This search looks for the biaxial strain in the (001) plane that gives Nb3Mo2CN4 (Amm2) a strain normal to the plane of -0.824 %, within 0.080 %. All runs use PBE in Quantum ESPRESSO. The choice is limited to -1.5, -0.75, +0.75 and +1.5 %. Runs at other settings are not possible.

First setting -1.5 %. The value comes out as 0.835 %. The value so far is too high. It is known that a crystal that is stretched in a plane usually gets thinner across it. So the next setting is +0.75 %. It gives -0.404 %. Drawing a straight line through the two latest runs points to about +1.51 %. So the next run is at +1.5 %, which gives -0.800 %. This lies within the tolerance. The search ends.